Using the unnamed code with r2SCAN, I looked for the pressure at which the density of LaAl2BiO6 (P4_2/mcm) came to 7.63 g/cm³, allowing a deviation of 0.03 g/cm³. Only the settings 0, 4, 8, 12 and 16 GPa were available for runs, so I could not check anything in between.

The starting point was 16 GPa, and the run there gave 8.19 g/cm³. Since pressure raises the density and the current value was too high, the next run went to 8 GPa. That run gave 7.93 g/cm³. The last two runs, joined by a straight line, pointed to about −1.2 GPa. The closest setting I could use was 0 GPa, and it gave 7.65 g/cm³. That was within the tolerance of the target, so the search stopped there.

All runs mentioned so far are collected below in the order they were carried out.

```
pressure (GPa)  density (g/cm³)
16                         8.19
8                          7.93
0                          7.65
```